Matching a target volume per atom in HfTi2N3 (C2/m) by varying the biaxial strain in the (001) plane

The volume per atom of HfTi2N3 (C2/m) is to be brought to 9.86 Å³, within 0.04 Å³. The required biaxial strain in the (001) plane is found by runs with PBEsol, done in VASP 6.6.1. Runs are possible only at -3, -1.5, 0, +1.5 and +3 %.

At −3 %, a first value of 9.66 Å³ is obtained.
−1.5 % is chosen next. The reason is that the current value is too low and stretching a crystal usually gives it more volume. The run at −1.5 % gives 9.86 Å³.
The target of 9.86 Å³ is therefore reached within the tolerance. The search stops here.